**How to search crystals that contain iridium for a target mean nearest-neighbour distance**

Among 16 crystals that contain iridium, we look for one whose mean nearest-neighbour distance comes to 1.89 Å, allowing 0.03 Å either way. We calculate the mean nearest-neighbour distance with PET-OMat-S in UPET, one crystal at a time. The following table gives the mean atomic mass of each candidate. These values are known before the search begins.

<table>
<tr><th>candidate</th><th>mean atomic mass (u)</th></tr>
<tr><td>LaScIr4 (F-43m)</td><td>158.8</td></tr>
<tr><td>Ag4Pt3Ir (P-6m2)</td><td>151.1</td></tr>
<tr><td>Ir7Sb (Fm-3m)</td><td>183.4</td></tr>
<tr><td>NiIr2Si6 (P-3m1)</td><td>68.0</td></tr>
<tr><td>Co4NiCu2Ir (P2/m)</td><td>76.7</td></tr>
<tr><td>GaNiIrBi (Pmn2_1)</td><td>132.4</td></tr>
<tr><td>HfNbVIrO8 (Pmmm)</td><td>53.5</td></tr>
<tr><td>IrMoO5 (Amm2)</td><td>52.6</td></tr>
<tr><td>NiIrSi2 (P4mm)</td><td>76.8</td></tr>
<tr><td>CeIrAs (P6_3/mmc)</td><td>135.8</td></tr>
<tr><td>Al5Rh4Ir (P4/m)</td><td>73.9</td></tr>
<tr><td>CaIr2O6 (P-31m)</td><td>57.8</td></tr>
<tr><td>Ga4NiIr3 (Im-3m)</td><td>114.3</td></tr>
<tr><td>Mn2HgIr4Ge (R-3m)</td><td>144.0</td></tr>
<tr><td>Ir3W (P6_3/mmc)</td><td>190.1</td></tr>
<tr><td>RhIr3 (C2/m)</td><td>169.9</td></tr>
</table>

Earlier results for crystals that contain iridium show that those with a higher mean atomic mass mostly have a larger mean nearest-neighbour distance as well. We can use this to guide our choice among the candidates.

1. To begin, we calculate Mn2HgIr4Ge and obtain a mean nearest-neighbour distance of 2.58 Å.
2. The result is above the target. Moving to a lower mean atomic mass leads to HfNbVIrO8, whose mean atomic mass is 53.5 u. The calculation gives 2.01 Å.
3. Since the value exceeds the target, the next candidate should have a lower mean atomic mass. The calculation for IrMoO5, whose mean atomic mass is 52.6 u, gives 1.90 Å.

This falls within the tolerance, so the search is complete after three runs, and this crystal is our answer.